Using PET-OMat-S in UPET 0.3.1, we search for the share of In replaced by Al at which the mean nearest-neighbour distance of Ga2In4TeSe5 (single layer) equals 2.4937 Å to within 0.0030 Å. Here the choice is limited: a run can be performed at 0, 12.5, 62.5, 75 and 100 %, and at no other setting.

We begin at 75 %, where the calculation yields 2.5032 Å.

This is too high, and a single run does not tell us which way to move, so we make a second run at 100 %. It gives 2.4945 Å.

This meets the target of 2.4937 Å within the tolerance, which brings the search to an end.